**Screening films with (110) faces by their electron affinity**

We search among 11 films with (110) faces for one whose electron affinity equals 4.664 eV to within 0.100 eV. Each candidate is calculated in turn, using HSE06@PBE in GPAW 26.7.0. The structures used here were not relaxed with the same method but had been relaxed beforehand with PBEsol.

Each candidate's band gap is available from earlier calculations, and the table that follows sets these values side by side.

\begin{tabular}{lrrr}
\hline
candidate & crystal structure & film & band gap (eV) \\
\hline
CsKS(110) & half-Heusler & 10.9 Å & 2.64 \\
SnC(110) & zinc blende & 5.3 Å, H-capped & 3.06 \\
CdGeP2(110) & I-42d & 6.1 Å & 1.18 \\
SnSeS(110) & Imma & 13.3 Å & 1.21 \\
NaLiAl2Se4(110) & C222\_1 & 13.2 Å & 3.44 \\
InP(110) & zinc blende & 8.4 Å & 1.93 \\
MgSiN2(110) & I-42d & 14.7 Å & 4.06 \\
SrF2(110) & fluorite & 8.2 Å & 7.57 \\
Zn3Se2S(110) & – & 12 Å, S at the surface & 2.71 \\
BN(110) & zinc blende & 19.1 Å & 4.01 \\
Ga2AsP(110) & I-42d & 9.8 Å & 1.44 \\
\hline
\end{tabular}

Earlier results for films with (110) faces show that those with a larger band gap mostly have a smaller electron affinity. This trend guides the choice of which candidate to try next.

Our first calculation is for SrF2(110), and it returns an electron affinity of 0.822 eV.

Because the last value is too low, the next candidate should have a smaller band gap. CsKS(110), at 2.64 eV, is chosen and yields 1.231 eV.

Being below the target, the result points toward a smaller band gap, so we calculate CdGeP2(110) (1.18 eV) and find 4.673 eV.

With that, the search is over, since this crystal matches the target within the tolerance after three runs.